The task is to find the pressure at which B6PN5 (R32) has a band gap of 1.70 eV, to within 0.01 eV. The calculations use PBEsol in GPAW. Before these calculations, the structures were relaxed with a different method, rev-vdW-DF2. Only the following settings are available for runs: 0, 1, 2 and 4 GPa.

Starting at 0 GPa, we find 1.73 eV. The result at the extreme setting exceeds the target, which leaves settings on a single side. Of these, 2 GPa is the next to run, and it returns 1.64 eV. A straight line through the last two runs reaches the target at about 0.7 GPa. The nearest available setting is 1 GPa, which gives 1.68 eV. No setting meets the target of 1.70 eV. Its value lies between the results for the neighbouring settings 0 GPa and 1 GPa, but both miss the tolerance. The nearer one is 1 GPa, which gives 1.68 eV. Interpolating linearly between them, the target would be reached at about 0.6 GPa.

Here is the full list of runs from this exercise, kept in the order of calculation.

| pressure (GPa) | band gap (eV) |
|---|---|
| 0 | 1.73 |
| 2 | 1.64 |
| 1 | 1.68 |